The aim is the biaxial strain in the (001) plane that brings the density of HgSe (zinc blende) to 7.88 g/cm³ within 0.01 g/cm³. The calculations use PBEsol in VASP. Calculations are available only at 0, +1.5, +3 and +4.5 %.

The calculation at +3 %, the starting point, gives 7.91 g/cm³. It is known that stretching a crystal usually lowers its density. As the result was too high, the search moved to +4.5 % and obtained 7.88 g/cm³. The target of 7.88 g/cm³ is thus met within the tolerance, and the search stops here.